To find the strain along [001] under uniaxial stress at which ZrN (rock salt) has a volume per atom of 12.000 Å³ (within 0.020 Å³), I ran a series of PBEsol calculations with the unnamed code. We can run the calculation at 0, +1, +2 and +3 % and at no other setting.

A first calculation at 0 % comes out at 11.793 Å³. At this point the result is too low. We know that stretching a crystal usually gives it more volume, so the search moves to +1 %, and that run gives 11.872 Å³.

A linear estimate from the last two results points to roughly +2.6 %. Running at +3 %, the nearest setting to that, gives 12.037 Å³. The target is bracketed by the runs at +1 % and +3 %. Trying +2 %, which lies between the two, gives 11.954 Å³. The target of 12.000 Å³ lies between the results for +2 % and +3 %, which are neighbouring settings, but neither result is within the tolerance. The closest is +3 % at 12.037 Å³, and a straight line between the two results would reach the target at about +2.6 %.